We look for the share of Si replaced by Sn at which SiO2 (rutile) has a lattice parameter a of 4.7670 Å. A result within 0.0300 Å of this counts as a match. All runs use PBEsol in GPAW. Only the following settings are open to us for calculations: 0, 25, 50, 75 and 100 %. Any answer must come from one of these.

To start, we run the calculation at 75 %. It gives 4.6369 Å. The value is below the target. With only one result, we do not yet know which direction raises it, so we try 100 % next and get 4.7617 Å. We have reached 4.7670 Å within the tolerance, and the search ends here.